A set work function sought among sheets that contain oxygen

Calculations with PBEsol in VASP were run on 10 sheets that contain oxygen, one at a time, to find one whose work function reached 6.6 eV within 0.1 eV. Earlier calculations had given the mean nearest-neighbour distance for every candidate. These values are listed below.

<table>
<tr><th>candidate</th><th>mean nearest-neighbour distance (Å)</th></tr>
<tr><td>CdO</td><td>2.21</td></tr>
<tr><td>RhO2</td><td>1.98</td></tr>
<tr><td>Mn2GeO2</td><td>1.89</td></tr>
<tr><td>Cr2FeNiO8</td><td>1.88</td></tr>
<tr><td>CoClO</td><td>1.99</td></tr>
<tr><td>NbSO</td><td>2.21</td></tr>
<tr><td>MnCrO4</td><td>1.90</td></tr>
<tr><td>FeClO</td><td>2.04</td></tr>
<tr><td>NbWSO3</td><td>2.10</td></tr>
<tr><td>Ca2CuBr2O2</td><td>2.37</td></tr>
</table>

Earlier results for sheets that contain oxygen showed that those with a larger mean nearest-neighbour distance mostly had a smaller work function. This guided the choice of candidates.

1. The search began with Cr2FeNiO8. Result: 7.1 eV.
2. The last result was above the target. Next was RhO2, chosen for its larger mean nearest-neighbour distance of 1.98 Å, and it gave 6.9 eV.
3. The last two results, joined by a straight line, placed the target near a mean nearest-neighbour distance of 2.13 Å. The nearest candidate left, NbWSO3 at 2.10 Å, was run next and gave 6.5 eV.

That matched the target of 6.6 eV within the tolerance, and the search among crystals stopped here.